In this example, the question is at which share of Ni replaced by Pt the volume per atom of LaNi5 (P6/mmm) reaches 17.581 Å³, within 0.200 Å³. To answer it, we run calculations with PBEsol in CP2K 2026.2. In this tutorial, the only settings we can run are 0, 20, 80 and 100 %.

Starting at 20 %, the result is 14.688 Å³.

This value is below the target, and one point alone does not show the direction to move. A second run at 80 % gives 17.491 Å³.

With 17.491 Å³ at 80 %, we have reached the target. The search took two runs.